# Finding the pressure at which Ga2TeSe (R3m) reaches a chosen volume per atom

Calculations with MACE-MPA-0+D3(BJ) in MACE are used to find out which pressure brings the volume per atom of Ga2TeSe (R3m) to 26.217 Å³, to within 0.100 Å³. It should be kept in mind that runs are possible only at 0, 1, 2 and 3 GPa.

The value at 0 GPa, the first setting tried, is 26.954 Å³.

At this stage the value is too high. Since pressure lowers the volume per atom, the search moved to 2 GPa, and the calculation there gave 25.571 Å³.

Drawing a straight line through the last two results puts the target at about 1.1 GPa. The closest available setting is 1 GPa, and there the value is 26.198 Å³.

This meets the target of 26.217 Å³ within the tolerance, and the search ends.